This search looks for the share of S replaced by As at which the distance to the site's neighbours of MgZnHg2S4 (Pmm2) hits 2.597 Å to within 0.005 Å, using MACE-MPA-0+D3(BJ) as implemented in MACE 0.3.16. Only 0, 6.25, 12.5 and 25 % are available as settings for a run.

Starting point: 25 %, which gives 2.651 Å. Because the first run already used an extreme setting and its value was too high, the search can only move in one direction. We tried 6.25 % next, which gives 2.579 Å. From the last two runs, a straight line predicts the target at roughly 10.9 %. The nearest setting on offer is 12.5 %. It yields 2.595 Å. The result lies within the tolerance, and we stop the search at this point.